# Matching a required minimum direct gap within crystals that contain lead

The minimum direct gap of 13 crystals that contain lead is calculated one candidate at a time, with GLLB-SC in GPAW 26.7.0, until one reaches 7.3 eV within 0.2 eV. The structures used here were relaxed with rev-vdW-DF2 in advance. For all candidates the mean atomic mass is known and listed below.

```
candidate,mean atomic mass (u)
PbZrO3 (P4mm),69.28
PbHClO (Pnma),64.91
SrPbAsI (R3m),124.16
SrPbSbI (R3m),135.87
PbBr2 (R-3m),122.34
Pb3P2O8 (R-3m),62.43
SnPb2O3 (P2_1/m),96.85
GePbSeS (Pm),97.72
CaPbCl4 (P4/nmm),64.85
PbSe (Cmcm),143.09
GePb7O8 (Cm),103.19
MgPbF4 (Pmn2_1),51.25
SnPbO3 (P4mm),74.78
```

The choice is guided by earlier results for crystals that contain lead: a higher mean atomic mass usually comes with a smaller minimum direct gap.

Starting with PbSe gives a minimum direct gap of 1.6 eV.

The result lies below the target, so MgPbF4 is tried next, as its mean atomic mass is lower (51.25 u). It gives 7.4 eV.

The result is within the tolerance. This crystal is the one sought, found after two runs.